Question: which of 13 elemental crystals has a maximum zone-centre phonon frequency without LO shift of 156.6 cm⁻¹, within 7.0 cm⁻¹? Maximum zone-centre phonon frequency without LO shift was calculated one candidate at a time with MACE-MPA-0 in MACE.

For reference, here is the mean nearest-neighbour distance of every candidate, taken from earlier calculations:

| candidate | structure | mean nearest-neighbour distance (Å) |
|---|---|---|
| Cd | hcp | 3.0302 |
| Lu | hcp | 3.4162 |
| Sn | diamond | 2.8542 |
| Al | hcp | 2.8302 |
| Pb | diamond | 3.0231 |
| Os | hcp | 2.6859 |
| C | P6_3/mmc | 1.5499 |
| Sn | I4_1/amd | 3.0844 |
| Sb | R-3m | 2.9325 |
| In | I4_1/amd | 3.0840 |
| Er | hcp | 3.4690 |
| Y | hcp | 3.5301 |
| Sn | hcp | 3.3697 |

The choice is guided by earlier results for elemental crystals, where a larger mean nearest-neighbour distance mostly came with a lower maximum zone-centre phonon frequency without LO shift.

1. Sn (I4_1/amd) first: 109.3 cm⁻¹.
2. Since the value is too low, a smaller mean nearest-neighbour distance is needed. Pb, with 3.0231 Å, gives 95.8 cm⁻¹.
3. Pb breaks the expected trend, which shows that mean nearest-neighbour distance does not account for everything. Since the value is too low, a smaller mean nearest-neighbour distance is needed. Sb, with 2.9325 Å, gives 163.4 cm⁻¹.

This crystal meets the target within the tolerance. Total: three runs.